We look for the biaxial strain in the (10-10) plane that brings the density of Li2WGeO6 (R-3) to 5.905 g/cm³, allowing a deviation of 0.020 g/cm³. Each run uses PBE in Quantum ESPRESSO. Keep in mind that the crystal can be computed at 0, +1.2, +2.4 and +3.6 % only.

A first run is made at 0 %, and it gives 6.199 g/cm³. The value so far is too high. Since stretching a crystal usually lowers its density, the next setting to try is +2.4 %, which gives 5.993 g/cm³. A linear estimate based on the last two runs gives about +3.4 %. Running at the nearest setting, +3.6 %, yields 5.891 g/cm³. No more runs are needed, since this result is within the tolerance of the target.

For reference, all runs from this solution are collected here in the order they were carried out.

```
strain (%)	density (g/cm³)
0	6.199
2.4	5.993
3.6	5.891
```